### Share of O replaced by Se needed to reach a target formation energy in ZnO (P4_2/mnm)

At which share of O replaced by Se does the formation energy of ZnO (P4_2/mnm) reach −1.08 eV/atom, within 0.04 eV/atom? This is answered here by calculations with SevenNet-l3i5 in SevenNet. For this question, results exist at 0, 25, 50, 75 and 100 % only.

The search starts at 100 %, and the value there is −0.66 eV/atom. The search began at one boundary of the settings, where the value proved too high. Moving to the only side left, it tries 75 % and finds −0.73 eV/atom. The direction was right but the step too short. A run further on, at 50 %, gives −0.94 eV/atom. Drawing a straight line through the last two points gives about 33 % for the target. The nearest setting we can use is 25 %. It gives −1.08 eV/atom. This meets the target within the tolerance, and the search stops after four runs.